# Setting the volume per atom of Si2GeSnC2 (P3m1) by adjusting the biaxial strain in the (0001) plane

The aim is to find the biaxial strain in the (0001) plane giving Si2GeSnC2 (P3m1) a volume per atom of 15.71 Å³, accurate to 0.04 Å³. Each run is a PET-MAD-S 1.6 calculation in UPET 0.3.1. Only the settings 0, +1.2, +2.4 and +3.6 % are available for runs.

Starting at +2.4 %, the result is 15.99 Å³. The value so far is too high. Since stretching a crystal usually gives it more volume, the next run moves to 0 %, which gives 15.43 Å³. A linear estimate from the last two runs gives about +1.2 %. The nearest setting we can use is +1.2 %, and it yields 15.70 Å³. The result lies within the tolerance, which ends the search after three runs.